The question addressed here is at which biaxial strain in the (100) plane the density of MnFeNi6 (P4/mmm) reaches 8.512 g/cm³, within 0.005 g/cm³, and calculations with UPET at the PET-OMat-S level are used to answer it. In practice this question can only be addressed at 0, +0.5, +1 and +1.5 %, since these are the only settings at which runs are possible.

A calculation at 0 % provides the starting value of 8.617 g/cm³.

The result so far was too high, and since stretching a crystal usually lowers its density, the next run used +1 %, which gave 8.546 g/cm³.

A straight line through the last two runs reaches the target at about +1.48 %, and the nearest available setting, +1.5 %, gives 8.513 g/cm³.

This lies within the tolerance, and the search ended there.